**Finding the strain along [0001] under uniaxial stress that gives Li8PbO6 (R-3) the wanted minimum direct gap**

We want to find the strain along [0001] under uniaxial stress that brings the minimum direct gap of Li8PbO6 (R-3) to 2.750 eV, within 0.005 eV. The minimum direct gap is calculated with PBE, using FLEUR. Before these calculations, the structures were relaxed with PBEsol. Runs are possible at -1.6, -0.8, 0, +0.8 and +1.6 % and at no other setting.

The search begins at 0 %. The result is 2.734 eV. The value is too low, and a single run does not indicate the direction. A second run at +1.6 % therefore follows, and it gives 2.622 eV. The result moved away from the target. The next run therefore goes to the other side, at −1.6 %, and gives 2.761 eV. The target lies between the results at −1.6 % and 0 %, so the next run is at −0.8 %, between them. It gives 2.749 eV. With this result inside the tolerance, the search for 2.750 eV is complete after four runs.